Calculations with r2SCAN in VASP 6.6.1, made for one candidate at a time, are to find which of 13 crystals that contain calcium has a band gap of 3.417 eV, within 0.100 eV.

For each candidate the formation energy is already known from earlier work of this kind and appears in the table that follows.

| candidate | structure | formation energy (eV/atom) |
|---|---|---|
| CaC2 | C2/m | -0.217 |
| BaCaGe2H4O8 | I-4 | -1.962 |
| CaBe6CdS8 | P-42m | -1.107 |
| CaInGe | P-62m | -0.514 |
| Ca2TaBiO6 | C2/m | -2.769 |
| CaNi2O4 | I4_1/a | -1.664 |
| CaZn5O6 | P3m1 | -1.837 |
| Ca2ZnTe3 | P6_322 | -1.239 |
| CaAgAs | P-62m | -0.904 |
| SrCaZn4P4 | C2/m | -0.828 |
| SrCaInPd2 | Cc | -0.733 |
| Ca4Sb2O | I4/mmm | -1.854 |
| CaZn2CdO4 | P3m1 | -1.816 |

For crystals that contain calcium, previous results indicate that the band gap is mostly smaller where the formation energy is higher. The search uses this to select candidates.

First, BaCaGe2H4O8 is calculated. Its band gap comes out as 4.839 eV.

Too high a result calls for a higher formation energy. The choice falls on CaBe6CdS8, whose formation energy is -1.107 eV/atom, and it gives 3.413 eV.

It is thus the crystal that was looked for.